Among 16 crystals that contain lead, the aim is to find a crystal with a minimum direct gap of 2.664 eV, within 0.080 eV. Each candidate is calculated in turn, using LDA in Quantum ESPRESSO. These calculations start from structures relaxed in a preceding step with rev-vdW-DF2. Already known for every candidate, the mean atomic mass is given in the following table.

| candidate | structure | mean atomic mass (u) |
|---|---|---|
| SnPbSeS | Amm2 | 109.24 |
| PbI2 | Cmce | 153.67 |
| PbO | wurtzite | 111.60 |
| Ge3Pb5O8 | Cm | 86.37 |
| Ti2GePbO6 | P4mm | 47.16 |
| PbTe | Cmcm | 167.40 |
| HgPbS2 | R3m | 117.98 |
| Pb4TeSeS2 | Pm | 137.44 |
| Pb3SeO6 | P2_1/m | 79.66 |
| PbC2O4 | P-1 | 42.17 |
| VPb3PO8 | R3m | 63.96 |
| PbHClO | C2/m | 64.91 |
| Pb3SeO6 | Cmcm | 79.66 |
| HgPbSeS | R3m | 129.71 |
| GePbO2 | P4/nmm | 77.96 |
| ZnPbSe2 | P3m1 | 107.63 |

Among crystals that contain lead, earlier results show that those with a higher mean atomic mass mostly have a smaller minimum direct gap. This guides the choice of the next candidate. The first candidate is GePbO2, whose minimum direct gap comes out as 1.489 eV. This is too low, so the next candidate should have a lower mean atomic mass. The choice is PbC2O4, whose mean atomic mass is 42.17 u, and it gives 2.655 eV. Since the result lies within the tolerance around the target of 2.664 eV, this crystal is the one sought, and the search is complete.